## Finding the strain along [010] under uniaxial stress that gives HfNbGe2O8 (C222) the uniaxial stress I want

The question is at which strain along [010] under uniaxial stress the uniaxial stress of HfNbGe2O8 (C222) reaches 1.083 GPa, within 0.200 GPa, and PBE calculations in Quantum ESPRESSO are used to find it. Only -2.4, -1.2, +1.2 and +2.4 % are available as settings for the runs.

A first calculation at +2.4 % comes out at 2.294 GPa.

At this point the result is too high. We know that more stretching needs more tensile stress, so the search moves to −1.2 %, and that run gives −1.313 GPa.

Drawing a straight line through the two most recent points puts the target near +1.2 %, so the next run is at +1.2 %, the closest setting available, and it yields 1.196 GPa.

That is within the tolerance of the target, so the search stops here.